Using PET-OMat-S in UPET 0.3.1, we look for the biaxial strain in the (100) plane at which the mean nearest-neighbour distance of InCuSe2 (I-42d) comes to 2.5006 Å, with a tolerance of 0.0007 Å. Only the settings 0, +0.8, +1.6 and +2.4 % are open to us for calculations.

The search starts at 0 %, where the result is 2.4960 Å.

So far the result is too low. We know that stretching a crystal usually moves its atoms apart. This points to +0.8 %, which yields 2.5006 Å. The result falls within the tolerance, so no further run is needed.